To find a crystal among 12 films that contain barium with a work function of 3.70 eV (within 0.06 eV), candidates were calculated one after another at the PBE level using VASP. Table entries below give the mean nearest-neighbour distance of each candidate as known from earlier calculations.

<table>
<tr><th>candidate</th><th>crystal structure</th><th>film</th><th>mean nearest-neighbour distance (Å)</th></tr>
<tr><td>BaSn(001)</td><td>Cmcm</td><td>9.4 Å</td><td>3.3119</td></tr>
<tr><td>BaMn2P2(101)</td><td>I4/mmm</td><td>3.6 Å</td><td>2.4300</td></tr>
<tr><td>BaSb2(010)</td><td>C2/m</td><td>5.1 Å</td><td>3.0604</td></tr>
<tr><td>Ba2Ta2S5O(10-10)</td><td>–</td><td>12 Å, O at the surface</td><td>2.4976</td></tr>
<tr><td>BaPd2As2(100)</td><td>I4/mmm</td><td>6.8 Å</td><td>2.6818</td></tr>
<tr><td>Ba2AlSb(010)</td><td>–</td><td>10 Å, Sb at the surface</td><td>3.1617</td></tr>
<tr><td>Ba4BiSb(100)</td><td>I4mm</td><td>10.7 Å</td><td>3.5451</td></tr>
<tr><td>BaSrMg2(010)</td><td>–</td><td>8 Å, Ba at the surface</td><td>3.2905</td></tr>
<tr><td>BaNi2As2(001)</td><td>C2/m</td><td>7.9 Å</td><td>2.5130</td></tr>
<tr><td>BaCa2Si3(100)</td><td>–</td><td>8 Å, Ca at the surface</td><td>2.8237</td></tr>
<tr><td>BaPtAs(001)</td><td>P2_13</td><td>10.2 Å</td><td>2.7130</td></tr>
<tr><td>BaRu2As2(101)</td><td>I4/mmm</td><td>7.9 Å</td><td>2.6178</td></tr>
</table>

Among films that contain barium, a larger mean nearest-neighbour distance has mostly gone with a smaller work function in earlier results, and the choice of candidates is guided by this.

The first candidate is BaNi2As2(001), with a calculated work function of 4.03 eV. The value lies above the target, and the next candidate, BaPtAs(001), has a larger mean nearest-neighbour distance of 2.7130 Å. It yields 3.15 eV. On a linear estimate, the target should be met at a mean nearest-neighbour distance near 2.5880 Å. BaRu2As2(101), with a mean nearest-neighbour distance of 2.6178 Å, is the nearest of the remaining crystals and gives 4.12 eV. On a linear estimate from the two most recent results, the target corresponds to a mean nearest-neighbour distance near 2.6590 Å. The closest remaining candidate is BaPd2As2(100), at 2.6818 Å. Its result is 3.71 eV. The search therefore ends with this crystal, which is the one that was sought.